## Finding the strain along [1-100] under uniaxial stress that gives Ga5In2P7 (R3m) a chosen band gap

This part searches for a value of the strain along [1-100] under uniaxial stress that brings the band gap of Ga5In2P7 (R3m) to 0.931 eV. Results within 0.020 eV count as a match. The method is PBEsol, and the program is Quantum ESPRESSO. We were limited to runs at 0, +1.5, +3 and +4.5 %.

A first run is made at +4.5 %. It gives 0.564 eV. The first result, taken at the outermost setting, was under the target. The search can only move one way from there, so +3 % followed, giving 0.712 eV. The result is closer to the target, but not close enough. I continued in the same direction to +1.5 %. There the result is 0.830 eV. The last two runs define a straight line. This line reaches the target at roughly +0.2 %. The run at the nearest setting, 0 %, gives 0.930 eV. This value is close enough to 0.931 eV. No further runs are needed.

The table below lists all runs described above, in the order they were made.

```
strain (%)	band gap (eV)
4.5	0.564
3	0.712
1.5	0.830
0	0.930
```